The goal is a heat capacity at 300 K of 16.5 J/(K·mol of atoms) for Li2O (antifluorite), give or take 0.2 J/(K·mol of atoms). The question is what pressure gets there. We use PBEsol calculations in Quantum ESPRESSO 7.5 to find out. Runs were possible at a fixed set of settings only. These were 0, 2.5, 5 and 10 GPa.

The search begins at 2.5 GPa, with a result of 17.4 J/(K·mol of atoms). The result is above the target. We need a second point to learn the direction. At 0 GPa, we get 17.9 J/(K·mol of atoms).

A linear estimate puts the target at roughly 7.0 GPa. We try 5 GPa, the nearest setting, and get 17.0 J/(K·mol of atoms). A straight line through the last two runs hits the target at about 7.8 GPa. The nearest available setting is 10 GPa. It gives 16.2 J/(K·mol of atoms). So the search stops here. The results for 5 GPa and 10 GPa, which are neighbours, enclose 16.5 J/(K·mol of atoms). Still, neither is within the tolerance. The closer result belongs to 10 GPa: 16.2 J/(K·mol of atoms). A straight line between the two would meet the target at about 8.1 GPa.

The following table gathers the runs described above, in the order they were done.

| pressure (GPa) | isobaric heat capacity at 300 K (J/(K·mol of atoms)) |
|---|---|
| 2.5 | 17.4 |
| 0 | 17.9 |
| 5 | 17.0 |
| 10 | 16.2 |